For La3Al2FeO9 (P4/mmm), the pressure that gives a volume per atom of 10.571 Å³, within 0.030 Å³, is sought here with PET-OMat-S in UPET 0.3.1. Calculations can be carried out only at the following settings: 0, 4, 8 and 12 GPa.

At 4 GPa, the first run gives 10.974 Å³.

So far the result is too high, and pressure lowers the volume per atom. This points to 12 GPa as the next setting, which yields 10.582 Å³.

That result lies within the tolerance, so the search stops here after two runs.